The question here is which of 13 crystals of space group Cmmm has a volume per atom of 12.484 Å³, within 0.200 Å³. The volume per atom was calculated with revTPSS in VASP, for one candidate at a time. Before the search, the mean atomic mass of each candidate was already available. It is listed below.

```
candidate,mean atomic mass (u)
MgZnO2,30
PtIr,194
YIn3N4,61
ZrSiO4,31
HfSiO4,45
TaCo2Mo,99
TaW4Mo3,151
Ti3TaW4,132
HfSiSn2O8,48
SnSiO4,35
HfSnO4,60
CaGe2,62
SiGeO4,27
```

Among crystals of space group Cmmm, a higher mean atomic mass mostly goes with a larger volume per atom, according to earlier results. This guides which candidate to try next. A first calculation for YIn3N4 gives 13.245 Å³. Too high a value calls for a lower mean atomic mass. The next candidate is HfSiSn2O8, at 48 u, and it gives 11.250 Å³. A straight line through the last two results puts the target at a mean atomic mass of about 56 u. Of the candidates left, HfSnO4 comes nearest (60 u), and it gives 12.459 Å³. This crystal is the one we were looking for, and the search ends here.